## Determination of the thickness of a film with (100) faces at which MgO (P4_2/mnm) attains a prescribed electron affinity

At which thickness of a film with (100) faces does the electron affinity of MgO (P4_2/mnm) come to 2.18 eV, within 0.02 eV? Calculations with r2SCAN+D4, carried out in VASP, are used to answer this. Before these calculations, the structures were relaxed with PBE. A run may be performed at each of the settings 5.6, 8.3, 11.1 and 13.9 Å, but at no other setting.

At 13.9 Å, the first calculation yields 2.23 eV. The first run, at the extreme setting, gave a value that was too high, which leaves only one direction open. The run at 8.3 Å comes next and yields 2.07 eV. As the target lies between the results at 8.3 Å and 13.9 Å, a setting between them, 11.1 Å, is tried next. It gives 2.18 eV. This result is acceptable within the tolerance, which ends the search.